Which of 11 crystals of space group P-6m2 has a density of 12.59 g/cm³, within 0.40 g/cm³? The density is calculated for one candidate at a time with PBEsol in GPAW.

For all candidates, the mean atomic mass is known beforehand:

```
candidate  mean atomic mass (u)
Zn5Ga                      66.1
V6SiGe                     50.8
Sc4CdPb                    83.2
Co2AsI                     79.9
NbIr6W                    178.8
In3Cu4Au                   99.5
Sc2ZnGeO6                  32.4
AlCu12Sn3                  71.6
Na6SiS                     24.8
Mn4TeSeS2                  61.3
HfTa8AlC6                 107.8
```

Trend from earlier results, limited to crystals of space group P-6m2: higher mean atomic mass, mostly higher density. Candidates are picked accordingly.

1. The search starts with Mn4TeSeS2, which gives 6.15 g/cm³.
2. Since the value is below the target, a candidate with a higher mean atomic mass follows: HfTa8AlC6, at 107.8 u. Result: 13.77 g/cm³.
3. A straight line through the last two results puts the target at a mean atomic mass of about 100.6 u. Of the remaining candidates, In3Cu4Au comes nearest, with 99.5 u. It gives 9.63 g/cm³.

Outcome: none. Interval for the mean atomic mass, from the results and the search rule: 99.5 u to 107.8 u. Untried candidates in that interval: none. Closest result: HfTa8AlC6, 13.77 g/cm³.